Target density 4.2 g/cm³, tolerance 0.1 g/cm³, among 13 crystals of space group Pmm2 that contain phosphorus. Calculations one candidate at a time, r2SCAN in the unnamed code.

The mean atomic mass is already known for each candidate:

| candidate | mean atomic mass (u) |
|---|---|
| AlGaPN | 35.4 |
| In6Sb5P | 110.7 |
| AlGa3As3P | 61.5 |
| AlGa3SbP3 | 56.4 |
| Al3In3Sb2AsP3 | 69.7 |
| AlTlAsP | 84.3 |
| GaIn3P4 | 67.3 |
| Al6Sb5P | 66.8 |
| Al2GaInP4 | 45.3 |
| Ga6Sb5P | 88.2 |
| AlBPN | 20.7 |
| AlGaSbP | 62.4 |
| Al5GaP6 | 32.5 |

For crystals of space group Pmm2 that contain phosphorus, mean atomic mass and density have mostly risen together in earlier results: a higher mean atomic mass, a higher density. Candidates are picked accordingly. Starting with AlGaPN, the density comes out as 3.9 g/cm³. Since the value is below the target, Al2GaInP4 follows, with its higher mean atomic mass of 45.3 u. It gives 3.5 g/cm³. Al2GaInP4 does not follow the rule of thumb: its result is further from the target. Other factors besides the mean atomic mass play a part. Being below the target, this result points to a crystal with a higher mean atomic mass. AlGaSbP, whose mean atomic mass is 62.4 u, gives 4.2 g/cm³. This crystal is the one sought. Search complete.